Which of 10 films with (010) faces has an ionisation energy of 6.19 eV within 0.07 eV? The ionisation energy is calculated with PBE in CP2K 2026.2, one candidate at a time. Prior to these calculations, the structures were relaxed with PBEsol. Earlier calculations give the following values of band gap for the candidates.

| candidate | crystal structure | film | band gap (eV) |
|---|---|---|---|
| BaTiAg2Se4(010) | I222 | 11.2 Å | 0.704 |
| Li2TaNbO6(010) | Amm2 | 13.1 Å | 3.395 |
| LaSbO4(010) | Pbcn | 19.4 Å | 2.623 |
| KY2AgO4(010) | C2/m | 6.8 Å | 2.607 |
| GeSnTe2(010) | Cm | 8.6 Å | 0.509 |
| Ca2SnO4(010) | Pbam | 14.5 Å | 2.753 |
| GaInN2(010) | Pmc2_1 | 5.8 Å | 0.992 |
| CaSc2ZrO6(010) | P2_1/c | 7.7 Å | 3.693 |
| Zn2SO(010) | Cm | 10.4 Å | 2.008 |
| GeSnN2(010) | Ima2 | 11.5 Å | 0.661 |

The choice uses the trend found earlier for films with (010) faces: a larger band gap mostly comes with a higher ionisation energy.

First, BaTiAg2Se4(010) is calculated, giving 5.51 eV. A larger band gap should raise the result, so GaInN2(010) (0.992 eV) is calculated next, giving 5.22 eV. The result for GaInN2(010) moved away from the target, against the rule of thumb, so the band gap is not all that counts. The search continues. Since the result is too low, we turn to a larger band gap and take Zn2SO(010) (2.008 eV). It gives 6.15 eV. This result is within tolerance of the target, so this is the crystal sought.